**Tuning the band gap of AlBAs2 (P-4m2) by varying the pressure**

At what pressure does the band gap of AlBAs2 (P-4m2) reach 0.45 eV, to within 0.01 eV? We answer this with calculations using PBEsol in Quantum ESPRESSO. The set of available settings is limited to 0, 2, 4 and 6 GPa.

Starting at 0 GPa, we obtain 0.57 eV. At the extreme setting the value is too high. With no setting further out to try, the search has to continue on the opposite side, and 2 GPa is the next candidate. Its result is 0.51 eV. A straight line through the last two runs reaches the target at about 4.0 GPa. The nearest available setting is 4 GPa, which gives 0.45 eV. As this falls within the tolerance, we stop the search, having made three runs in total.

Below is a summary of all the runs, kept in the order in which they were made.

| pressure (GPa) | band gap (eV) |
|---|---|
| 0 | 0.57 |
| 2 | 0.51 |
| 4 | 0.45 |